**A crystal with a chosen ionisation energy among films that contain strontium**

Finding which of the 14 films that contain strontium has an ionisation energy of 6.55 eV, within 0.10 eV, meant calculating the candidates one after the other, which I did with PBEsol in the unnamed plane-wave code. From earlier calculations, the band gap of each candidate is already known, as the table below shows.

<table>
<tr><th>candidate</th><th>crystal structure</th><th>film</th><th>band gap (eV)</th></tr>
<tr><td>Sr10N5Cl2F3(001)</td><td>–</td><td>13 Å, Cl at the surface</td><td>1.207</td></tr>
<tr><td>Sr2ZrHfO6(100)</td><td>I4/m</td><td>5.7 Å</td><td>3.685</td></tr>
<tr><td>BaSrZn2S2O2(010)</td><td>Amm2</td><td>7.7 Å</td><td>2.001</td></tr>
<tr><td>SrCdSnH2(11-20)</td><td>P3m1</td><td>9.5 Å</td><td>0.510</td></tr>
<tr><td>SrF2(110)</td><td>fluorite</td><td>8.2 Å</td><td>5.686</td></tr>
<tr><td>Sr2SeO3(100)</td><td>–</td><td>10 Å, Se at the surface</td><td>1.378</td></tr>
<tr><td>SrTiO3(100)</td><td>I4/mcm</td><td>11.0 Å</td><td>2.550</td></tr>
<tr><td>SrTaNO2(010)</td><td>Pmc2_1</td><td>11.5 Å</td><td>1.856</td></tr>
<tr><td>SrNiO3(10-10)</td><td>P6_3mc</td><td>13.9 Å</td><td>1.032</td></tr>
<tr><td>SrCaSbI(110)</td><td>P4/mmm</td><td>6.6 Å</td><td>0.796</td></tr>
<tr><td>Sr2ZnCu2S2O2(100)</td><td>I4/mmm</td><td>6.0 Å</td><td>0.418</td></tr>
<tr><td>SrCaCd4Sb4(010)</td><td>C2/m</td><td>9.4 Å</td><td>0.705</td></tr>
<tr><td>BaSrBiCl(110)</td><td>P4/mmm</td><td>9.9 Å</td><td>0.342</td></tr>
<tr><td>SrBiClO2(100)</td><td>Cmcm</td><td>8.5 Å</td><td>1.629</td></tr>
</table>

Earlier results for films that contain strontium show that those with a larger band gap mostly have a higher ionisation energy, and I used this to guide the choice. The search began with BaSrBiCl(110), at 3.18 eV. This was too low, which called for a larger band gap. I chose SrF2(110) at 5.686 eV, and the result was 6.61 eV. This is therefore the crystal the search was meant to find, reached after two runs.